The target is a Fermi velocity of 14.299 ×10⁵ m/s for In (I4/mmm), within 0.030 ×10⁵ m/s. I varied the biaxial strain in the (001) plane and calculated each setting with PBE+D3(BJ) in CP2K 2026.2. The runs are limited to 0, +1.2, +2.4 and +3.6 %.

The first run, at 0 %, gives 14.937 ×10⁵ m/s. Since the first run already used a setting at the end of the range, there was nowhere to go but back. Its value had been too high. I moved to +1.2 %. That run gives 14.885 ×10⁵ m/s. The direction was right, the distance too short. The next run, at +2.4 %, gives 14.599 ×10⁵ m/s. A linear estimate through the last two runs points to about +3.7 %. +3.6 % is the nearest setting available, and it gives 14.307 ×10⁵ m/s. That is close enough to the target of 14.299 ×10⁵ m/s, and I stopped there.